The pressure at which BiSbO4 (P-4m2) reaches a given mean nearest-neighbour distance

To find the pressure at which BiSbO4 (P-4m2) has a mean nearest-neighbour distance of 2.176 Å (within 0.001 Å), calculations were run with PBEsol using Quantum ESPRESSO. The settings covered by the runs are 0, 5, 10 and 15 GPa. No other settings can be checked with this data.

The first run, at 0 GPa, gives 2.185 Å.

The value so far is too high. Since pressure usually brings the atoms closer together, the next run uses 5 GPa, which gives 2.184 Å.

Since the last step did not go far enough, 10 GPa is tried next, and it gives 2.176 Å.

Since this falls within the tolerance, the search is complete.